# Which biaxial strain in the (010) plane gives Ta2W3N5 (Cm) the mean nearest-neighbour distance we want?

Using PBEsol in VASP, we search for the biaxial strain in the (010) plane at which the mean nearest-neighbour distance of Ta2W3N5 (Cm) equals 2.1991 Å within 0.0030 Å. The available runs cover -1.5, 0, +1.5 and +3 %, and no other settings.

We start at 0 % and get 2.1821 Å.

So far the value is too low. Since stretching a crystal usually moves its atoms apart, the next run uses +3 %, which gives 2.2123 Å.

The linear estimate from the last two runs is about +1.7 %. Of the available settings, +1.5 % is nearest. It gives 2.2001 Å.

This lies within the tolerance of the target, so no further runs are needed.